Goal: a lattice parameter c of 10.78 Å (tolerance 0.01 Å) for Mg3BiAs2P (P-6m2), by adjusting the pressure. Method: PBEsol in VASP. The available settings are limited to 0, 0.5, 1, 1.5 and 2 GPa, and I have no runs at any other value.

I began with a run at 0 GPa, which gave 10.92 Å. The value so far is too high. Since pressure usually shortens the lattice parameters, I moved to 1 GPa, which gave 10.84 Å. The value moved the right way, but not enough. The next run, at 2 GPa, gave 10.78 Å. The result lies within the tolerance of the target, so no further runs are needed.

I summarize the runs in the table that follows, keeping the order in which they were run.

| pressure (GPa) | c (Å) |
|---|---|
| 0 | 10.92 |
| 1 | 10.84 |
| 2 | 10.78 |